Our aim is to find the thickness of a hydrogen-capped film with (110) faces at which SiGe2Sn (I-42d) has an electron affinity of 2.8 eV, within 0.1 eV. To this end we carry out a series of HSE06@PBE calculations in GPAW. All crystal structures had first been relaxed with PBEsol, and the calculations were then carried out on those structures. The calculations, however, can be carried out only at 4.1, 6.2, 8.2 and 10.3 Å, so any answer has to come from among these settings.

The search opens with a run at 10.3 Å, which gives 3.3 eV. The first run was made at one end of the range of settings, and its value came out too high. Only settings on one side of it are left to try, so we turn next to 8.2 Å, which gives 3.2 eV. The direction was right and the step too short, so we continue to 6.2 Å and find 3.1 eV. That step moved the right way yet fell short, so the next run is at 4.1 Å, further along, and it yields 2.8 eV. That falls within the tolerance, so no further runs are needed, and the search is complete after four runs.